Using MACE-MPA-0+D3(BJ) in MACE 0.3.16, we calculate the formation energy of 15 crystals that contain bismuth one at a time until we find one that reaches -1.938 eV/atom within 0.100 eV/atom.

Before starting, we list the mean nearest-neighbour distance of each candidate, which is known from earlier calculations.

```
candidate      structure  mean nearest-neighbour distance (Å)
Bi3Sb3Te5Se4          Cm                                 2.96
Sc2AlBiO6          P-6m2                                 2.04
KHfTiBiO6          F-43m                                 2.13
Bi4Se3S3            C2/m                                 2.82
CuBiTeCl2           Cmcm                                 2.75
BiSeCl              Pnma                                 2.85
BiSbTe2Se           P2/m                                 3.01
Ga2BiN3             P3m1                                 2.05
Bi5SbS9               Cm                                 2.75
Bi2Te3              R-3m                                 3.11
BiPTe2              P3m1                                 2.90
Li4NbBi2SbO12       Imm2                                 1.94
Na2NbBiO6          Fm-3m                                 2.18
Bi2IBr              C2/m                                 3.01
ScBiTeO2            I4mm                                 2.39
```

Within crystals that contain bismuth, earlier results show that a higher formation energy is mostly found together with a larger mean nearest-neighbour distance, and we let this guide the choice. The first candidate is Bi3Sb3Te5Se4, and the calculation gives a formation energy of -0.285 eV/atom. This is too high, so a crystal with a smaller mean nearest-neighbour distance is chosen next: Na2NbBiO6, with a mean nearest-neighbour distance of 2.18 Å. It gives -1.904 eV/atom. With this result inside the tolerance, we have found the crystal we were looking for.